**Finding the thickness of a film with (10-11) faces that gives NaSbO3 (R-3) the wanted band gap**

The question was which thickness of a film with (10-11) faces brings the band gap of NaSbO3 (R-3) to 2.272 eV, give or take 0.010 eV. I answered it with r2SCAN runs in VASP. Before these runs, the structures were relaxed with a different method, PBE. The calculations can only be done at 4.5, 9, 13.5 and 18 Å, so those are the values to pick from.

I began with a run at 9 Å. It came out at 2.338 eV. That is too high. One run doesn't tell which way to go, so I ran a second one at 4.5 Å. It gave 2.852 eV. The result moved the wrong way. So the next run was at 13.5 Å, on the other side. It gave 2.271 eV. This lies within the tolerance of the target. The search took three runs.